At which biaxial strain in the (001) plane does the minimum direct gap of KNbSO2 (P4mm) reach 1.806 eV, within 0.010 eV? Calculations with PW91 in FLEUR answer this question. The crystal structures were relaxed with PBE before these calculations. At present, runs can be set up at 0, +1.5, +3 and +4.5 % only.

At 0 %, the first run gives 1.711 eV. Because the opening run already used the outermost setting and came out too low, the search could move in one direction only. The next run used +3 %, with the result 1.887 eV. A straight line through the last two runs reaches the target at about +1.6 %. The nearest available setting is +1.5 %, which gives 1.802 eV. Since the result falls within the tolerance of the target, the search ends.